### Crystals that contain indium: selection by band gap

Which of 11 crystals that contain indium has a band gap of 1.147 eV, within 0.200 eV? To answer this, the band gap is calculated for one candidate at a time with HSE06 in the unnamed code. Before these calculations, all structures had been relaxed using LDA.

The table below gives the mean atomic mass of each candidate, which is available in advance.

```
candidate	structure	mean atomic mass (u)
Al3Ga4InSb8	R3m	90.55
Ga2In2Bi3F3	R3	105.30
In2SiSnO6	I4/m	47.24
ScAlIn2O6	Cm	39.76
InBiSO2	I4mm	77.57
InBiTeO2	I4mm	96.68
In4Bi3Sb	P-43m	151.00
In2PN	R3m	68.66
GaInSb2	R3m	107.02
ScAlGaInO6	Cm	35.25
Sc6GaInN8	Immm	35.40
```

For crystals that contain indium, earlier results indicate that the band gap is mostly smaller where the mean atomic mass is higher. This trend guides the choice.

The search starts with In4Bi3Sb, whose band gap is found to be 0.000 eV. Because the last result is too low, GaInSb2 is chosen next for its lower mean atomic mass, 107.02 u. It yields 0.366 eV. This is too low, so a crystal with a lower mean atomic mass comes next: Al3Ga4InSb8, whose mean atomic mass is 90.55 u. It gives 1.009 eV. In total three runs were needed to find the crystal that was looked for.